Our task is to find the strain along [0001] under uniaxial stress at which Sc (hcp) has a maximum zone-centre phonon frequency without LO shift of 248.72 cm⁻¹, within 2.00 cm⁻¹. We shall do this by running PBEsol calculations in VASP. You cannot pick any setting you like, though. A run can be carried out at -4.5, -3, -1.5 and 0 % only.

Our first calculation is at 0 %. The result is 235.68 cm⁻¹. Because the first run was already at an extreme setting and came out too low, only settings in the other direction remain. We therefore move to -1.5 %, which gives 248.97 cm⁻¹. That falls within the tolerance, and the search is complete.